## Which of the crystals of space group R-3 has the wanted formation energy

Task: among 10 crystals of space group R-3, identify one whose formation energy is -2.8496 eV/atom to within 0.0900 eV/atom. The formation energy is obtained with r2SCAN calculations in GPAW, one crystal at a time. The candidates and their mean nearest-neighbour distances, as found in earlier calculations, are given in the table.

```
candidate,mean nearest-neighbour distance (Å)
TlMo6Te8,2.754
NbAl10W,2.715
ZnSnO3,2.024
Na3YCl6,2.675
ZrTeH2O6,1.561
MgSiO3,1.815
Pd3PtAs8,2.451
CuSnO3,2.039
AlInO3,1.937
PdPt3As8,2.447
```

In earlier results for crystals of space group R-3, the mean nearest-neighbour distance and formation energy mostly rise together, a larger mean nearest-neighbour distance going with a higher formation energy. This shapes the choice. The calculation for AlInO3, taken first, gives -2.4998 eV/atom. The value is too high. Moving to a smaller mean nearest-neighbour distance, MgSiO3 (1.815 Å) gives -2.9097 eV/atom. MgSiO3 meets the target with -2.9097 eV/atom, after two runs.